### The pressure at which Cd5Te3Se2 (I-4m2) reaches a given minimum direct gap

The question here is what pressure brings the minimum direct gap of Cd5Te3Se2 (I-4m2) to 1.50 eV, within 0.01 eV. Runs with HSE06 in VASP are used to find it. Structural relaxation was done beforehand with PBE, and the values here were calculated on those structures. The settings covered by the runs are 0, 1, 2, 3 and 4 GPa. No other settings can be checked with this data.

Starting at 0 GPa, the calculation gives 1.25 eV. The search started at one end of the available settings. That first value is too low, so the remaining candidates all lie on one side, and 1 GPa comes next. Its result is 1.32 eV. A straight line through the last two runs reaches the target at about 3.6 GPa. The nearest available setting is 4 GPa, which gives 1.50 eV. This is within the tolerance, and the search ends after three runs.